## Screening single layers for a target electron affinity

Which of 10 single layers has an electron affinity of 3.363 eV, to within 0.080 eV? To answer this, the electron affinity is calculated candidate by candidate with SCAN, using VASP 6.6.1. The geometries entering the calculations had been obtained earlier by relaxation with r2SCAN. The table below gives, for each candidate, the band gap obtained in earlier calculations.

| candidate | band gap (eV) |
|---|---|
| Hf3TiS8 | 1.1 |
| Sb2S2O | 2.2 |
| Zr3TiS8 | 1.1 |
| AlGaTe2 | 1.6 |
| Hf2SeS3 | 1.3 |
| Zr2HfTiS8 | 1.1 |
| Bi2S2O | 2.2 |
| Hf2TeSeS2 | 0.3 |
| Pt3Te2Se2S2 | 0.9 |
| Tl2O | 1.1 |

For single layers, earlier results indicate that a larger band gap mostly comes with a smaller electron affinity, so the next candidate is picked accordingly.

As the first candidate we take Zr2HfTiS8. Its electron affinity comes out at 5.504 eV. Since the result lies above the target, we turn to a crystal with a larger band gap, namely Sb2S2O at 2.2 eV. It gives 3.397 eV. This crystal thus meets the target within the tolerance, which concludes the search after two runs.